Which biaxial strain in the (10-10) plane gives Li4ZnIn2Co (R3m) an in-plane stress of 1.867 GPa, within 0.200 GPa? We find out by calculation with WC in SIESTA. Only the settings -1.6, -0.8, +0.8 and +1.6 % are open to us.

At −0.8 %, the first run yields −0.922 GPa.
So far the value is too low. We know that more stretching needs more tensile stress. The search therefore moves to +1.6 %. The result is 1.781 GPa.
The target was 1.867 GPa. This result lies within the tolerance, so we stop after two runs.